**Search over biaxial strain in the (001) plane for a wanted volume per atom of TiCoCuO4 (Imma)**

Sought: the biaxial strain in the (001) plane at which TiCoCuO4 (Imma) has a volume per atom of 9.82 Å³, within 0.01 Å³. Calculations with PET-OMAD-S in UPET. The available settings are limited to -1.5, -1, -0.5 and 0 %.

The first run, at -1.5 %, gives 9.73 Å³.

It is known that stretching a crystal usually gives it more volume. With the value too low, this favours -1 %, which gives 9.76 Å³.

A straight line through the last two results points to about 0.00 %. The nearest setting, 0 %, gives 9.82 Å³.

The search is complete after three runs, as this result lies within tolerance.